This search covers 11 crystals of space group Pm. The target is a band gap of 3.034 eV, with a tolerance of 0.200 eV, and I calculate the candidates singly with HSE06 in the unnamed plane-wave code. All structures were relaxed beforehand with PBEsol, and I kept them fixed for the calculations reported here. The candidates are listed below with their known values of mean atomic mass.

\begin{tabular}{lr}
\hline
candidate & mean atomic mass (u) \\
\hline
AlGaAsP & 51 \\
ZrHfSi4N8 & 35 \\
Ag2SeC2SN2 & 47 \\
GdY3Ga4O12 & 45 \\
Al9In3S14 & 40 \\
GaIn3Sb3N & 99 \\
Zn2CdHgTe2Se2 & 107 \\
Zr2TiPdSi4 & 56 \\
Al2Ga4SbP2N3 & 47 \\
GeSn2N4 & 52 \\
HfSi2GeO8 & 36 \\
\hline
\end{tabular}

I used a trend from earlier results for crystals of space group Pm. Those with a higher mean atomic mass mostly have a smaller band gap.

The first candidate is GdY3Ga4O12, with a band gap of 5.769 eV.

The value is above the target. I therefore chose Zr2TiPdSi4, with its higher mean atomic mass of 56 u, and got 0.000 eV.

Drawing a straight line through the two latest results suggests a mean atomic mass of roughly 50 u. The closest remaining crystal is AlGaAsP, at 51 u, which yields 2.047 eV.

The value is too low. So the next pick is Ag2SeC2SN2, whose mean atomic mass is lower, at 47 u. It gives 3.111 eV.

I therefore ended the search here, since this is the crystal I set out to find.